Task: find the pressure at which the lattice parameter c of WSnO5 (I4mm) reaches 8.9595 Å, within 0.0200 Å. Each run calculates the lattice parameter c with PBE in Quantum ESPRESSO. Each run must use one of the following settings: 0, 1.5, 3 and 6 GPa.

A first run at 0 GPa yields 9.3648 Å. With the value too high, the search moves toward 3 GPa because pressure usually shortens the lattice parameters. That run gives 9.1639 Å. The last two runs give a linear estimate of about 6.1 GPa, so the next run is at 6 GPa, the nearest available setting. It gives 8.9486 Å. The tolerance is met, which completes the search after three runs.

Each run from this workflow appears below, in the sequence in which it was made.

<table>
<tr><th>pressure (GPa)</th><th>c (Å)</th></tr>
<tr><td>0</td><td>9.3648</td></tr>
<tr><td>3</td><td>9.1639</td></tr>
<tr><td>6</td><td>8.9486</td></tr>
</table>